Using PBEsol in Quantum ESPRESSO, the formation energy is calculated for one candidate after another, in order to find which of 11 crystals that contain chlorine reaches -0.616 eV/atom within 0.040 eV/atom. The mean nearest-neighbour distance of each candidate is known from earlier calculations and is listed below.

```json
[
  {"candidate": "CaHCl (P6_3/mmc)", "mean nearest-neighbour distance (Å)": 2.44},
  {"candidate": "YBi3Cl12 (Im-3m)", "mean nearest-neighbour distance (Å)": 2.65},
  {"candidate": "Na5BrCl4 (R-3m)", "mean nearest-neighbour distance (Å)": 2.83},
  {"candidate": "InCuCl4 (R-3m)", "mean nearest-neighbour distance (Å)": 2.23},
  {"candidate": "Ba10P5Br4Cl (R-3m)", "mean nearest-neighbour distance (Å)": 3.22},
  {"candidate": "Ca6As3BrCl2 (P31m)", "mean nearest-neighbour distance (Å)": 2.82},
  {"candidate": "V4AsC2Cl (P-6m2)", "mean nearest-neighbour distance (Å)": 2.16},
  {"candidate": "CsKGe2Cl6 (P4/mmm)", "mean nearest-neighbour distance (Å)": 2.80},
  {"candidate": "Na3YCl6 (P2_1/c)", "mean nearest-neighbour distance (Å)": 2.66},
  {"candidate": "Cs2GeCl6 (Fm-3m)", "mean nearest-neighbour distance (Å)": 2.60},
  {"candidate": "Cs4HfGeCl12 (R-3m)", "mean nearest-neighbour distance (Å)": 2.65}
]
```

The choice is guided by earlier results for crystals that contain chlorine: where the mean nearest-neighbour distance is larger, the formation energy mostly takes a smaller value.

For Na3YCl6, the first candidate, the calculation gives -2.058 eV/atom.

The result lies below the target. The next choice is therefore V4AsC2Cl, whose mean nearest-neighbour distance of 2.16 Å is smaller. Its result is -0.609 eV/atom.

The search is thus complete: this crystal meets the requirement within the tolerance.